### Progress report: searching sheets that contain bromine for a chosen in-plane Young's modulus

This search covers 8 sheets that contain bromine. The aim is an in-plane Young's modulus of 27.35 N/m, with a tolerance of 0.70 N/m, and the in-plane Young's modulus is computed with MACE-MPA-0 in MACE 0.3.16 for one candidate at a time.

Earlier calculations already give the mean nearest-neighbour distance for every candidate. These values are collected here.

```
candidate,mean nearest-neighbour distance (Å)
CoBr2,2.61
PdBr2,2.67
NiBr2,2.56
InBiPBr,2.86
MnBr2,2.72
CrGaS2Br2,2.46
ZnBr2,2.66
FeBr2,2.64
```

A useful guide comes from earlier results for sheets that contain bromine: where the mean nearest-neighbour distance is larger, the in-plane Young's modulus is mostly lower.

Our first calculation was for ZnBr2. Its in-plane Young's modulus is 17.80 N/m. Since the value is too low, we picked CoBr2, which has a smaller mean nearest-neighbour distance of 2.61 Å. The result is 36.84 N/m. The last two results define a straight line that reaches the target at a mean nearest-neighbour distance of about 2.63 Å. Among those left, FeBr2 is closest (2.64 Å), and its result is 27.72 N/m. This crystal is the one we were looking for, so the search stops here.